At which strain along [100] under uniaxial stress does the maximum zone-centre phonon frequency without LO shift of SiO2 (rutile) reach 915.1 cm⁻¹, within 1.0 cm⁻¹? This question is answered by calculations with PBE in Quantum ESPRESSO 7.5. Each run must use one of the following settings: -1.6, -0.8, 0, +0.8 and +1.6 %.

The first run, at +0.8 %, gives 900.1 cm⁻¹. This is too low. Since a single run does not show in which direction to proceed, a second run is made at 0 %. It gives 905.1 cm⁻¹.

A straight line through the last two runs reaches the target at about -1.60 %. The nearest available setting is -1.6 %, which gives 914.6 cm⁻¹. The result falls within the tolerance, and the search stops after three runs.